# Crystals of two elements selected by Young's modulus

Which of 12 crystals of two elements has a Young's modulus of 114.2 GPa, to within 10.0 GPa? The Young's modulus is obtained candidate by candidate from MACE-MPA-0 calculations in MACE.

The volume per atom of every candidate is known from earlier calculations and is given in the following table.

| candidate | structure | volume per atom (Å³) |
|---|---|---|
| BaTe | rock salt | 44.41 |
| TaC | rock salt | 11.16 |
| HfN | rock salt | 11.65 |
| NiSb | NiAs type | 17.75 |
| Fe3Pd | C2/m | 13.04 |
| Co4Pd | C2/m | 11.96 |
| Fe3Ni2 | R-3m | 11.68 |
| NbP | I4_1md | 15.54 |
| Si9Ge | I-4 | 20.70 |
| MgPd | CsCl type | 16.07 |
| Th2Pd | I4/mcm | 26.52 |
| ScAl2 | cubic Laves | 18.29 |

Among crystals of two elements, a larger volume per atom has in earlier results mostly gone together with a lower Young's modulus, and the selection follows this relation.

The initial calculation, for BaTe, yields 47.1 GPa.

This is too low, so a crystal with a smaller volume per atom is taken next: Th2Pd, whose volume per atom is 26.52 Å³. It gives 70.0 GPa.

Since the result is too low, Si9Ge is chosen next for its smaller volume per atom (20.70 Å³). Its calculation yields 121.0 GPa.

This crystal thus meets the target of 114.2 GPa within the tolerance and ends the search after three runs.